# Finding the biaxial strain in the (100) plane that gives HfNiGe2 (Pmn2_1) a chosen in-plane stress

My aim was to find the biaxial strain in the (100) plane for which the in-plane stress of HfNiGe2 (Pmn2_1) comes to 5.3 GPa with an accuracy of 0.5 GPa. I did this with PBEsol in VASP. Runs were possible only at -3, -1.5, +1.5 and +3 %, so I had to choose from these values.

My first run, at +1.5 %, gave 2.6 GPa.

The value so far was too low. Since more stretching needs more tensile stress, I moved to +3 %, which gave 5.0 GPa. That is close enough to the target of 5.3 GPa, and the search ended after two runs.